### Finding the share of Al replaced by Ag at which Al (fcc) reaches a wanted density

Using LAMMPS 22 Jul 2025 with EAM, we search for the share of Al replaced by Ag at which the density of Al (fcc) equals 5.97 g/cm³, allowing 0.40 g/cm³. Runs can be performed at 0, 25, 50, 75 and 100 %, but not at any intermediate setting.

The first calculation, at 75 %, yields 8.63 g/cm³. Too high so far. To see which way to move, we add a run at 25 %, giving 4.69 g/cm³.

A linear estimate from the last two results points to about 41 %, so we run at 50 % and obtain 6.69 g/cm³. We close the search with 50 % as the best setting, at 6.69 g/cm³, though it is outside the tolerance. The target of 5.97 g/cm³ lies between the results for the neighbours 25 % and 50 %, and a straight line between them meets it at about 41 %.